Zn2GeSnO6 (R3): the band gap as a function of the biaxial strain in the (0001) plane

At which biaxial strain in the (0001) plane does the band gap of Zn2GeSnO6 (R3) reach 1.71 eV, within 0.03 eV? Calculations with rVV10+U in VASP are used to find out. The geometries come from an earlier relaxation with PBE. Only the settings -2, -1, 0, +1 and +2 % can be computed.

Run one is made at +2 % and gives 1.52 eV.

A value too low at the extreme setting leaves settings on one side only. Of these, 0 % comes next. Its result is 1.85 eV.

By a linear estimate from the two most recent runs, the target lies at about +0.8 %. At +1 %, the nearest available setting, the result is 1.69 eV.

With the target at 1.71 eV, the result falls within the tolerance. The search therefore stops.